### Finding a suitable band gap among crystals that contain magnesium

The question was which of 12 crystals that contain magnesium would reach a band gap of 5.33 eV, to within 0.20 eV. To answer it, the band gap was calculated for one candidate after another with HSE06, using the unnamed plane-wave code.

The following table gives the volume per atom of the candidates, which had been calculated earlier.

| candidate | structure | volume per atom (Å³) |
|---|---|---|
| MgSe | wurtzite | 26.30 |
| MgHgSe2 | P-4m2 | 27.85 |
| MgO | wurtzite | 11.79 |
| MgO | rock salt | 9.27 |
| MgO | zinc blende | 11.88 |
| MgTe | wurtzite | 33.82 |
| MgS | wurtzite | 22.67 |
| Mg2Si | antifluorite | 21.22 |
| MgTe | zinc blende | 33.76 |
| MgS | rock salt | 17.61 |
| MgS | zinc blende | 22.74 |
| MgO | P6_3/mmc | 11.00 |

Among crystals that contain magnesium, a larger volume per atom had mostly come with a smaller band gap in earlier results, so this trend was followed when picking candidates. For the first candidate, Mg2Si, the band gap was 0.57 eV. To bring the value up, a candidate with a smaller volume per atom was needed. The choice was MgO (rock salt), at 9.27 Å³, and its result was 6.57 eV. From a straight line through the last two results, the target corresponded to a volume per atom of about 11.74 Å³. Among the candidates left, MgO (wurtzite) was nearest at 11.79 Å³. Its result was 5.16 eV. This identified the crystal that had been sought, so no more candidates were checked.